## Which share of N replaced by O gives La4B2N5 (C2/m) the wanted density?

The aim is a density of 7.05 g/cm³ for La4B2N5 (C2/m), within 0.02 g/cm³, by changing the share of N replaced by O. Each setting was calculated with PBEsol, using VASP 6.6.1. Keep in mind that we can only run the calculations at 0, 40, 60, 80 and 100 %, so the answer has to be one of those settings.

I started at 60 %, which gives 6.95 g/cm³. Since the result falls short and one run says nothing about the direction, the next step is simply a test at 80 %. That gives 7.00 g/cm³. The last two points, joined by a straight line, hit the target at about 100 %. The nearest setting to that is 100 %, which comes out at 7.04 g/cm³. That is close enough to 7.05 g/cm³, so no further runs were needed.